Finding the pressure that gives ZrCl4 (P2/c) a desired band gap

Calculations with r2SCAN+D3(BJ) in GPAW are used to determine the pressure at which ZrCl4 (P2/c) reaches a band gap of 3.62 eV, allowing a deviation of 0.03 eV. Calculations are available only at 0, 2, 4 and 8 GPa, so the answer can be given only in terms of these settings.

A first calculation at 0 GPa gives a value of 3.96 eV. With the first run at one end of the range producing a value that was too high, only settings lying on one side were left to examine. Of these, 4 GPa came next, and the result was 3.55 eV. With the target lying between the values found at 0 GPa and 4 GPa, the search continues at 2 GPa, between these two settings, where the result is 3.71 eV. Since the target of 3.62 eV falls between the results at 2 GPa and 4 GPa, two adjacent settings, and neither is within the tolerance, the search concludes without a match. The nearer of the two is 4 GPa, which gave 3.55 eV, and a linear interpolation suggests that the target would be reached near 3.1 GPa.